Goal: find the number of layers at which the ionisation energy of SnO (Pmn2_1) equals 5.537 eV to within 0.030 eV. Method: HSE06@PBE calculations in GPAW 26.7.0. The structures used here are not relaxed with the same method. They were relaxed earlier with PBE+D3(BJ). For this question, the set of allowed settings is fixed: 1, 2, 3 and 4 layers.

Run 1 is at 1 layer and gives 6.032 eV. The result of the first run, made at the edge of the range of settings, was above the target. This leaves settings on one side only. Of these, 2 layers is run next, with the result 5.781 eV. That was a step in the right direction, though not far enough. At 4 layers, further on, the result is 5.519 eV. This result is within the tolerance, and the search ends after three runs.

The following table summarizes every run above, listed in the sequence in which it was done.

\begin{tabular}{lr}
\hline
layers & ionisation energy (eV) \\
\hline
1 & 6.032 \\
2 & 5.781 \\
4 & 5.519 \\
\hline
\end{tabular}